Among 10 films with (11-20) faces, we look for one whose ionisation energy equals 5.913 eV within 0.100 eV. SIESTA 5.4.2 calculates the ionisation energy at the PBEsol level for one candidate at a time. Before these runs, r2SCAN relaxes each crystal structure. The following table gives the band gap of the candidates, taken from earlier calculations.

| candidate | crystal structure | film | band gap (eV) |
|---|---|---|---|
| Si2Ge3Sn(11-20) | P3m1 | 4.1 Å, H-capped | 2.1 |
| Ga2In3Sb2As3(11-20) | R3m | 8.6 Å | 0.9 |
| CaCuP(11-20) | P6_3/mmc | 4.0 Å | 1.2 |
| AlGa3InP5(11-20) | R3m | 3.9 Å | 2.0 |
| NaSnP(11-20) | P6_3mc | 9.8 Å | 0.2 |
| BaMgC2O6(11-20) | R-3m | 5.0 Å | 4.1 |
| MgZnO2(11-20) | R3m | 9.7 Å | 2.0 |
| In5P3N2(11-20) | R3m | 3.9 Å | 1.6 |
| MgZn4SeS4(11-20) | R3m | 7.7 Å | 2.7 |
| Cd5SeS4(11-20) | R3m | 4.2 Å | 2.3 |

Among films with (11-20) faces, those with a larger band gap mostly have a higher ionisation energy, according to earlier results. We use this to choose the next candidate.

The first calculation, for MgZnO2(11-20), returns an ionisation energy of 5.386 eV. Below target. Next comes MgZn4SeS4(11-20), with a larger band gap (2.7 eV), and the result is 5.886 eV. This crystal meets the target of 5.913 eV, so the search ends after two runs.